The question for CdS (zinc blende) is at which share of S replaced by Te its lattice parameter a reaches 5.8078 Å, within 0.0300 Å. We answer it with PBEsol calculations in GPAW. We cannot choose the setting freely, because runs are possible only at 0, 25, 50, 75 and 100 %.

We start at 100 % and obtain 6.4696 Å.
Since the first run, made at the end of the range, gave a value that was too high, every setting that could lower it lies on the same side. We take 50 % next and find 6.1424 Å.
The change was in the right direction, yet too small. Going further, to 25 %, gives 5.9799 Å.
The last step went the right way but not far enough, so the next run is at 0 %, further on. It gives 5.8170 Å.
With this value inside the tolerance, the search is complete after four runs.

All of the runs discussed so far are collected in the following table in the order they were carried out.

```
share replaced (%),a (Å)
100,6.4696
50,6.1424
25,5.9799
0,5.8170
```